The aim was to find the biaxial strain in the (100) plane for which ZnSO4 (Pnma) has a minimum direct gap of 3.70 eV, to a tolerance of 0.01 eV. Calculations were carried out with LDA in CP2K. The crystal structures used in these calculations had previously been relaxed with PBE. Runs are available at -3, -2, -1 and 0 % and at no other settings.

The first calculation, at -3 %, gave 3.82 eV.
An extreme setting was used for the first run, and its value exceeded the target. The remaining candidates therefore all lay to one side of it. Moving to -2 % gave 3.76 eV.
A straight line through the last two points reaches the target at about -1.0 %. The nearest available setting is -1 %, which gave 3.70 eV.
The result is within the tolerance, and no further runs were needed. In total the search took three runs.